Calculations with revPBE in VASP 6.6.1, one candidate at a time, should find which of 12 crystals that contain nitrogen has a density of states near the Fermi level of 0.26 states/eV per atom within 0.02 states/eV per atom. For each candidate, the volume per atom is already known from earlier calculations:

\begin{tabular}{lr}
\hline
candidate & volume per atom (Å³) \\
\hline
Ni2BrN (P3m1) & 14.977 \\
Hf2TaWN2 (P4mm) & 14.710 \\
Ti2TaWN2 (P4mm) & 12.581 \\
Mg2MoN2Cl (P-6m2) & 13.724 \\
TaWMo2N2 (P4mm) & 12.388 \\
Ta2RuN3 (P-6) & 11.620 \\
ZrN (rock salt) & 12.272 \\
Zr2TaWN2 (P4mm) & 15.068 \\
TiN (rock salt) & 9.747 \\
TiTa2N3 (P-6) & 11.353 \\
ZrHf3N4 (Pm-3m) & 11.917 \\
Mg2MoIN2 (P-6m2) & 16.142 \\
\hline
\end{tabular}

The choice follows a trend from earlier results for crystals that contain nitrogen: those with a larger volume per atom mostly have a higher density of states near the Fermi level. A first calculation for ZrHf3N4 yields 0.33 states/eV per atom. The result lies above the target. We therefore turn to TiTa2N3, whose volume per atom of 11.353 Å³ is smaller, and obtain 0.25 states/eV per atom. This value meets the target of 0.26 states/eV per atom, so the search has found its crystal.